Finding a target formation energy among crystals that contain silicon

Goal: a formation energy of -0.469 eV/atom, to within 0.060 eV/atom. The candidates are 11 crystals that contain silicon. PBEsol calculations in Quantum ESPRESSO are run for one at a time. We start from earlier calculations. They give the following volume per atom for the candidates.

| candidate | volume per atom (Å³) |
|---|---|
| ZnSi2GeN4 (I-4) | 11.2 |
| Si3Ge3Sb8 (Pm) | 31.9 |
| HfTiSi4 (F222) | 14.9 |
| MnNiRhSi (F-43m) | 12.1 |
| Pd2Si (P6_3/mmc) | 13.9 |
| Na8TiSiO8 (P1) | 13.5 |
| Si2Pb9C5 (Pm) | 21.9 |
| ZrNiSi2 (P4/mmm) | 14.1 |
| MgZnSi2N4 (Pc) | 10.5 |
| TiPtSi4 (R-3m) | 15.7 |
| ScIrSi3 (I4mm) | 16.0 |

A rule from earlier results applies to crystals that contain silicon. Those with a larger volume per atom mostly have a higher formation energy. So the volume per atom guides the choice. First up: Si3Ge3Sb8, with a formation energy of 0.334 eV/atom. Above target, so the search turns to a smaller volume per atom. Si2Pb9C5 has 21.9 Å³ and gives 0.795 eV/atom. The result for Si2Pb9C5 moved away from the target. The rule of thumb failed here. Volume per atom is not all that counts. The search goes on. Being too high, this calls for a candidate with a volume per atom that is smaller. ZnSi2GeN4, at 11.2 Å³, gives -0.543 eV/atom. Next comes a linear estimate: a volume per atom of about 11.8 Å³. That points to MnNiRhSi, whose volume per atom is 12.1 Å³. It gives -0.435 eV/atom. It meets the tolerance. This crystal is the answer, found after four runs.